## Adjustment of the pressure for a chosen lattice parameter a of GaN (wurtzite)

The question here is at which pressure the lattice parameter a of GaN (wurtzite) reaches 3.167 Å, within 0.002 Å. I answered it with PBEsol calculations in VASP 6.6.1. Only a fixed set of settings could be run, namely 0, 2.5, 5 and 7.5 GPa.

The starting point was 0 GPa, where the value came out as 3.181 Å. It is known that pressure usually shortens the lattice parameters. Because the current value was too high, this pointed to 2.5 GPa as the next setting, and the run there gave 3.168 Å. Since this value lies within the tolerance, no further runs were needed, and the search took two runs in total.